For LiF (wurtzite), the question is which biaxial strain in the (0001) plane yields a band gap of 7.76 eV within 0.02 eV. Calculations with WC, carried out in Quantum ESPRESSO 7.5, provide the answer. Calculations are available only at the following settings: -2, -1, 0, +1 and +2 %.

Starting at +2 %, the result is 7.43 eV. A value that is too low at the very end of the range leaves only one direction open. The search accordingly moves to +1 %, where the result is 7.49 eV. The value approached the target but did not reach it. Moving on to -1 %, the result is 7.67 eV. From a linear estimate based on the last two runs, the target should lie near -2.0 %. A run at the nearest available setting, -2 %, gives 7.76 eV. With the result now inside the tolerance, the search ends. It required four runs in all.

The runs discussed so far are gathered below, arranged in the sequence in which they were performed.

```
strain (%),band gap (eV)
2,7.43
1,7.49
-1,7.67
-2,7.76
```